Which of the crystals of space group C2/m that contain nitrogen has the wanted band gap?

Using LAK calculations in VASP, one crystal at a time, we look among 8 crystals of space group C2/m that contain nitrogen for a band gap of 1.2 eV, within 0.1 eV. We start from structures that had already been relaxed with r2SCAN. The table below gives the mean atomic mass of each candidate, which is known in advance.

```
candidate   mean atomic mass (u)
ScInN2                     46.95
Hf3Ti2NbN6                 67.35
Sc3GaN4                    32.58
ZrHf6N7                    90.02
ZrHfN2                     74.43
ScAlN2                     24.99
ScGaN2                     35.67
ZrHf5N6                    88.98
```

For crystals of space group C2/m that contain nitrogen, earlier results indicate that mean atomic mass and band gap mostly run against each other. A higher mean atomic mass tends to mean a smaller value of band gap, and we let this steer the search.

First we calculate ScAlN2 and obtain a band gap of 1.4 eV.

Since the result is too high, we choose Sc3GaN4, whose mean atomic mass of 32.58 u is higher. The calculation gives 1.2 eV.

This is the crystal we were looking for, and it took two runs to find it.